A target Young's modulus among crystals of space group Cm

Calculations with MACE-MPA-0 in MACE 0.3.16 search 13 crystals of space group Cm for a Young's modulus of 73.48 GPa, within 6.00 GPa. One candidate is calculated at a time. Earlier calculations give the volume per atom of each candidate. The table below lists them.

```
candidate      volume per atom (Å³)
AlGa2In2SbAs4                 27.06
Mg2Cd3HgTe6                   36.20
Mg2CdCu3O6                    12.65
CoNiPdRuSi8                   14.40
ZrHf4Ti3O4                    14.35
Sc2GeSnO7                     13.81
Si3Ge9Sn4                     25.50
Y3TiO6                        14.26
GaB5P6                        12.81
AlGa2In3P6                    23.70
AlGa4BSb6                     27.74
LuY3Si6N8O6                   11.88
Sb4Te5Se                      33.40
```

Earlier results for crystals of space group Cm suggest a rule. A larger volume per atom mostly comes with a lower Young's modulus. Candidates were chosen with this in mind.

GaB5P6 is calculated first. Its Young's modulus comes out as 185.97 GPa.

The result is above the target. So the next candidate has a larger volume per atom: AlGa4BSb6, at 27.74 Å³. It gives 67.28 GPa.

A straight line through the two latest results points to a volume per atom near 26.96 Å³. AlGa2In2SbAs4 has a volume per atom of 27.06 Å³, the closest among those left. The result is 66.07 GPa.

AlGa2In2SbAs4 does not follow the rule of thumb. Its result lies further from the target. Other factors besides the volume per atom play a part. The search continues. Since the result is too low, I chose a crystal with a smaller volume per atom next, namely Si3Ge9Sn4 (25.50 Å³), and it gives 70.57 GPa.

The value for Si3Ge9Sn4 is 70.57 GPa, which meets the target of 73.48 GPa. Four runs were needed.